Which of 9 films that contain gallium has an ionisation energy of 6.42 eV, within 0.06 eV? The ionisation energy is calculated with PBEsol in the unnamed code, one candidate at a time. The following table lists the mean nearest-neighbour distance for every candidate, taken from earlier calculations.

```json
[
  {"candidate": "Al2Ga3As5(11-20)", "crystal structure": "R3m", "film": "8.0 Å", "mean nearest-neighbour distance (Å)": 2.434},
  {"candidate": "AlGaAsP(010)", "crystal structure": "Cm", "film": "11.8 Å", "mean nearest-neighbour distance (Å)": 2.368},
  {"candidate": "AlGa4SbAs4(010)", "crystal structure": "Cm", "film": "8.2 Å", "mean nearest-neighbour distance (Å)": 2.457},
  {"candidate": "Ga2HgSe2(010)", "crystal structure": "C2/m", "film": "7.5 Å", "mean nearest-neighbour distance (Å)": 2.522},
  {"candidate": "Al2GaP3(11-20)", "crystal structure": "P3m1", "film": "3.9 Å", "mean nearest-neighbour distance (Å)": 2.288},
  {"candidate": "GaAlAs2(11-20)", "crystal structure": "P3m1", "film": "8.0 Å", "mean nearest-neighbour distance (Å)": 2.423},
  {"candidate": "AlGa2In3P6(100)", "crystal structure": "C2", "film": "6.0 Å", "mean nearest-neighbour distance (Å)": 2.386},
  {"candidate": "Ga2O3(100)", "crystal structure": "Pbcn", "film": "3.7 Å", "mean nearest-neighbour distance (Å)": 1.903},
  {"candidate": "AlGa4P2N3(11-20)", "crystal structure": "R3m", "film": "5.1 Å", "mean nearest-neighbour distance (Å)": 2.009}
]
```

Earlier results for films that contain gallium show that those with a larger mean nearest-neighbour distance mostly have a lower ionisation energy. This guides the choice among the candidates.

1. For the first candidate, Al2Ga3As5(11-20), the ionisation energy comes out as 5.13 eV.
2. Too low, so the search moves to a smaller mean nearest-neighbour distance. The choice is Ga2O3(100), with 1.903 Å, which gives 6.67 eV.
3. A straight line through the two latest results gives about 1.989 Å for the mean nearest-neighbour distance. The nearest candidate left, AlGa4P2N3(11-20) at 2.009 Å, gives 5.19 eV.

After three runs, no crystal has been found. The results and the guiding rule place the mean nearest-neighbour distance of the wanted crystal between 1.903 Å and 2.009 Å. None of the remaining candidates has a mean nearest-neighbour distance in this interval. The nearest value, 6.67 eV, belongs to Ga2O3(100).